The pressure at which the change in volume per atom of Li2O (antifluorite) equals -6.918 %, to within 0.400 %, is found by calculations in VASP with r2SCAN. The calculations are restricted to the settings 4, 8, 12 and 16 GPa.

At 4 GPa, the first run yields -3.859 %. The first run, made at the end of the available range, gave too high a value. This leaves the settings on one side only. Of these, 8 GPa is next, and it yields -6.960 %.

The tolerance is met, so no further run is needed. The interpolated setting for exactly -6.918 % is about 7.95 GPa.